# How to find the pressure that gives NaCoO2 (R-3m) a wanted minimum optical phonon frequency

Our question is simple to state: what pressure brings the minimum optical phonon frequency of NaCoO2 (R-3m) to 232 cm⁻¹, to within 2 cm⁻¹? Calculations with PBEsol in VASP 6.6.1 will tell us. Runs are available at 0, 2.5, 5, 7.5 and 10 GPa and at no other settings.

Starting at 0 GPa, the calculation returns 198 cm⁻¹.

The value from the first run, made at the end of the range, is too low. The remaining settings all lie on one side, so 5 GPa comes next. It yields 217 cm⁻¹.

Drawing a straight line through the last two results, we expect the target near 8.9 GPa. We run at 10 GPa, the closest setting we can use, and get 233 cm⁻¹.

That is within the tolerance, and no further runs are needed.